Which strain along a shortest lattice vector under uniaxial stress brings the minimum direct gap of PtTe2 (single layer) to 0.994 eV, within 0.009 eV? PBE calculations in CP2K give the answer. Settings are limited to 0, +0.75, +1.5 and +2.25 %.

The first run, at 0 %, gives 1.058 eV.

Because the first run already sits at the end of the available range and its result is too high, the search continues on the one remaining side with +0.75 %, which yields 1.022 eV.

From the last two runs, a straight line points to about +1.33 %. Running at the nearest setting, +1.5 %, gives 0.975 eV.

No setting meets the target 0.994 eV. The neighbouring settings +0.75 % and +1.5 % bracket it without either result falling within tolerance, and +1.5 % comes closest with 0.975 eV. Linear interpolation between them puts the target near +1.20 %.

Below are all runs from this page, in the order they were made.

\begin{tabular}{lr}
\hline
strain (\%) & minimum direct gap (eV) \\
\hline
0 & 1.058 \\
0.75 & 1.022 \\
1.5 & 0.975 \\
\hline
\end{tabular}